# Search over share of Zr replaced by Hf for a target density of ZrN (rock salt)

The target was a density of 9.658 g/cm³, within 0.300 g/cm³, for ZrN (rock salt), to be reached by choosing the share of Zr replaced by Hf. The calculations were done with PET-OMAD-S in UPET. The settings open to the runs were limited to 0, 25, 50, 75 and 100 %.

The first calculation was done at 100 % and gave 14.059 g/cm³. The value from the first run, made at the edge of the available settings, was too high. This left settings on one side only. 75 % came next and gave 12.359 g/cm³. A linear estimate from the last two runs put the target at about 35 %, so the next run was at 25 %, the closest setting available. It gave 9.040 g/cm³. The runs at 25 % and 75 % bracketed the target. A run at 50 %, between the two, gave 10.687 g/cm³. Since 25 % and 50 % are neighbouring settings and their results enclosed 9.658 g/cm³, no further runs were possible. Neither was within the tolerance. The closest value, 9.040 g/cm³, came from 25 %, and a straight line between the two results reached the target at about 34 %.

The table below gives the full list of runs described above, ordered as they were made.

| share replaced (%) | density (g/cm³) |
|---|---|
| 100 | 14.059 |
| 75 | 12.359 |
| 25 | 9.040 |
| 50 | 10.687 |